Target: a mean nearest-neighbour distance of 1.9955 Å for Si2SnC (Fmm2), to within 0.0004 Å, by varying the strain along [001] under uniaxial stress. Calculations were done with PET-OMat-S in UPET 0.3.1. We can carry out calculations at -1, 0, +1 and +2 %, and at no other settings.

Starting at 0 %, we obtain 1.9982 Å.

At this stage the value is too high. Given that stretching a crystal usually moves its atoms apart, the next setting is -1 %, at 1.9956 Å. Close enough to 1.9955 Å, so the search is complete.